**Tuning the volume per atom of Ba2TiSnO6 (Fm-3m) by biaxial strain in the (001) plane**

This section describes a search for the biaxial strain in the (001) plane that brings the volume per atom of Ba2TiSnO6 (Fm-3m) to 13.551 Å³, with a tolerance of 0.030 Å³. All runs use rigid-ion Morse in LAMMPS. Calculations can be performed only at -2, -1, 0, +1 and +2 %.

The search is started at 0 %, where 13.399 Å³ is found. The value obtained so far is too low. Since stretching a crystal usually gives it more volume, the next run is made with +2 %, which gives 13.687 Å³. The last two runs are joined by a straight line, which meets the target at roughly +1.1 %. A run at +1 %, the nearest available setting, yields 13.540 Å³. The search therefore ends, the target of 13.551 Å³ having been reached within the tolerance after three runs.